The band gap of Zr3HfO8 (Pmm2) as a function of strain along [001] under uniaxial stress

At which strain along [001] under uniaxial stress does the band gap of Zr3HfO8 (Pmm2) reach 3.953 eV, within 0.010 eV? We answered this with calculations using PBEsol in VASP 6.6.1. The available runs are restricted to -1.2, 0, +1.2 and +2.4 %, and intermediate settings were not computed.

At 0 %, the starting point, the result is 4.087 eV.

Since the value is too high and one run cannot tell which way to go, we checked +1.2 % as well and found 4.138 eV.

Moving the wrong way, the result called for a run on the other side, at -1.2 %, which yields 3.958 eV.

That is close enough to the target, 3.953 eV, and the search stops here after three runs.